The task is to find which of 10 crystals of space group P3m1 that contain sulfur has a minimum direct gap of 2.42 eV, to within 0.05 eV. Calculations with HSE06@PBE in GPAW 26.7.0 give the minimum direct gap of one candidate at a time. The crystal structures rest on a relaxation with PBE, carried out before the present calculations. The known mean atomic mass of the candidates is collected in the following table.

```
candidate    mean atomic mass (u)
Zn3Cd2Hg3S8                  80.0
CaZn2HgS4                    62.5
KLiS2                        27.5
Zn6Te2SeS3                   68.6
Mg2Zn4Se5S                   61.4
Zn4Cd4SeS7                   63.4
Zn3TeSeS                     72.5
Zn3SeS2                      56.5
MgS                          28.2
Zn3CdSe2S2                   66.3
```

Among crystals of space group P3m1 that contain sulfur, a higher mean atomic mass mostly goes with a smaller minimum direct gap, as earlier results show. The search uses this to pick candidates.

A calculation for Zn6Te2SeS3, the first candidate, yields 0.94 eV.

Too low, so we pick a crystal with a lower mean atomic mass. The choice is Zn3SeS2, at 56.5 u, which gives 2.45 eV.

The search therefore ends with this crystal, after two runs.